The biaxial strain in the (001) plane at which the volume per atom of MgCdF4 (Cmmm) reaches 13.04 Å³, within 0.01 Å³, is sought here by calculations with PBEsol in VASP 6.6.1. The settings considered here are restricted to -0.5, 0, +0.5 and +1 %.

Starting at 0 %, the calculation gives 13.11 Å³.

It is known that stretching a crystal usually gives it more volume. With the current value too high, the calculation was therefore repeated at −0.5 %, which yielded 13.04 Å³. The result is therefore sufficiently close to the target of 13.04 Å³, and no further runs were needed.